This entry searches 12 crystals that contain selenium for an electronic permittivity of 7.0, within 0.3. Each candidate is calculated in turn with r2SCAN+D3(BJ)-ATM in the unnamed code. The table lists the minimum direct gap of each candidate, taken from earlier calculations.

\begin{tabular}{lrr}
\hline
candidate & structure & minimum direct gap (eV) \\
\hline
Rb2Se & antifluorite & 2.6 \\
SiSeS & P3m1 & 1.8 \\
Al4Se3S & P3m1 & 2.8 \\
MgSe & rock salt & 3.6 \\
WSeS & Pm & 1.3 \\
MoTeSe & R3m & 1.4 \\
AlCuSe2 & P6\_3/mmc & 1.5 \\
NaLuSeS & I4\_1md & 2.3 \\
WMoSe4 & P-6m2 & 1.3 \\
CaSe & rock salt & 3.4 \\
ZnSe & zinc blende & 1.9 \\
WMoSeS3 & P3m1 & 1.6 \\
\hline
\end{tabular}

The choice is guided by earlier results for crystals that contain selenium. In these, a larger minimum direct gap mostly comes with a lower electronic permittivity.

CaSe is calculated first. It gives 5.1. Below the target. The search turns to Al4Se3S, whose minimum direct gap is 2.8 eV, a smaller value. Its result is 5.7. A straight line through the last two results puts the target at a minimum direct gap of about 1.5 eV. Of the candidates left, AlCuSe2 comes nearest, with 1.5 eV. It gives 6.9. The search ends with this crystal, after three runs. Its result is within the tolerance.